### Adjustment of the volume per atom of CaCdSn2 (P4/mmm) by biaxial strain in the (001) plane

The following runs, performed with revTPSS in VASP, seek the biaxial strain in the (001) plane that brings the volume per atom of CaCdSn2 (P4/mmm) to 25.6 Å³, with a tolerance of 0.1 Å³. Calculations are available only at the following settings: -1.2, 0, +1.2 and +2.4 %.

Starting at 0 %, the value obtained is 24.8 Å³. So far the result is too low. It is known that stretching a crystal usually gives it more volume. The search therefore moves to +1.2 %, which yields 25.2 Å³. The straight line defined by the last two runs meets the target at approximately +2.4 %. The next run is therefore made at +2.4 %, the nearest available setting, giving 25.6 Å³. This value meets the target of 25.6 Å³ within the tolerance, which concludes the search.

The table that follows gathers all of the runs described above, in their original order.

```
strain (%)  volume per atom (Å³)
0                           24.8
1.2                         25.2
2.4                         25.6
```